The question is which of 10 crystals that contain tantalum has an elastic constant C44 of 182.7 GPa, within 6.0 GPa. I calculate the elastic constant C44 with PET-OMAD-S in UPET, one candidate at a time.

The table below lists the volume per atom of each candidate from earlier calculations.

| candidate | volume per atom (Å³) |
|---|---|
| Ta8W (I4/mmm) | 17.4 |
| Ta3Sn (Pm-3n) | 18.1 |
| TaRuSb (half-Heusler) | 19.1 |
| Ta3Si5 (P4/mmm) | 14.8 |
| K2TaNbO6 (Fm-3m) | 12.7 |
| ZrTaGe2 (R-3m) | 18.6 |
| TiTa4Ru5 (P4/mmm) | 15.2 |
| Ta3WN4 (P-3m1) | 10.5 |
| TaNb5CN5 (P3m1) | 10.6 |
| TaN (WC type) | 10.6 |

Among crystals that contain tantalum, a larger volume per atom mostly goes with a lower elastic constant C44, according to earlier results. That guides which candidate I try. The first candidate is Ta3Si5, with an elastic constant C44 of 71.4 GPa. Since the result lies below the target, I pick Ta3WN4, whose volume per atom is smaller at 10.5 Å³. It gives 228.3 GPa. The linear estimate from the last two results points to a volume per atom of about 11.7 Å³. K2TaNbO6 is nearest among those left, with 12.7 Å³, and comes out at 89.6 GPa. The result falls short, so a crystal with a smaller volume per atom comes next. For TaNb5CN5 (10.6 Å³) I get 186.7 GPa. It falls within the tolerance, so this crystal is the one, found after four runs.